Using PET-OMat-S in UPET 0.3.1, we search for the share of Ti replaced by Hf at which the lattice parameter c of TiSi2 (Fddd) equals 8.80 Å within 0.02 Å. You can only run the calculation at the following settings: 0, 25, 50, 75 and 100 %.

The calculation at 0 % comes out at 8.57 Å. With 50 %, the next run gives 8.75 Å. This is the only direction left, because the first run used the last setting at one end of the range and its value was too low. The linear estimate from the last two runs is about 64 %. Of the available settings, 75 % is nearest. It gives 8.83 Å. Between 50 % and 75 % there is no other setting to try, and the target of 8.80 Å falls between their results. Neither result is within the tolerance. We report 75 % as the closest, with 8.83 Å, and note that a straight line between the two results crosses 8.80 Å at about 66 %.